The aim was to identify the biaxial strain in the (010) plane at which NbSb2 (C2/m) has a mean nearest-neighbour distance of 2.8179 Å, within 0.0020 Å. To this end, PBEsol calculations were carried out with VASP 6.6.1. The available settings are restricted to -1.6, -0.8, 0, +0.8 and +1.6 %.

The first calculation, performed at 0 %, yielded 2.8397 Å.

The value obtained so far was too high. Since stretching a crystal usually moves its atoms apart, the search moved to −1.6 %, which gave 2.8184 Å. This is within the tolerance, and the search was therefore ended.